This section concerns the strain along [0001] under uniaxial stress needed for the density of MnSnSe3 (R3) to reach 5.491 g/cm³, within a tolerance of 0.008 g/cm³. I ran MACE-MPA-0 calculations in MACE 0.3.16 at successive settings. Calculations can be carried out only at the following settings: -2, -1, 0, +1 and +2 %.

The initial calculation at +2 % resulted in 5.410 g/cm³. Given that stretching a crystal usually lowers its density, and that the value so far was too low, the appropriate next setting was 0 %. At this setting I found 5.487 g/cm³. With this value inside the tolerance, I stopped the search after two runs in total.